## ZnBeS2 (R3m): effective hole mass against biaxial strain in the (0001) plane

At which biaxial strain in the (0001) plane does the effective hole mass of ZnBeS2 (R3m) come to 0.623 mₑ? The answer is found by calculations with PBEsol in the unnamed plane-wave code. A deviation of up to 0.008 mₑ is accepted. Calculations are restricted to the settings 0, +1, +2 and +3 %.

A first calculation is made at 0 %. It returns 0.466 mₑ. The first run used the setting at one end of the range, and its value is too low. Only settings on one side of it remain. The next run uses +2 %. It gives 0.493 mₑ. The change moved the value toward the target without reaching it. The next run continues in the same direction, at +3 %. It gives 0.621 mₑ. The result matches the target of 0.623 mₑ within the tolerance. No further runs are needed.